Mean nearest-neighbour distance of Ba2TiSnO6 (P4/mmm) as a function of strain along [001] under uniaxial stress

We look for the strain along [001] under uniaxial stress at which Ba2TiSnO6 (P4/mmm) has a mean nearest-neighbour distance of 2.1848 Å. A deviation of up to 0.0008 Å is accepted. Each run is a PBE calculation with GPAW 26.7.0. The list of possible settings is fixed: -1.2, 0, +1.2 and +2.4 %. Runs at other settings are not possible.

At 0 %, the first calculation gives 2.1899 Å. The last result is too high. The relevant physics is that stretching a crystal usually moves its atoms apart. -1.2 % lies on the side this suggests. Its result is 2.1846 Å. This value is close enough to the target of 2.1848 Å. The search took two runs.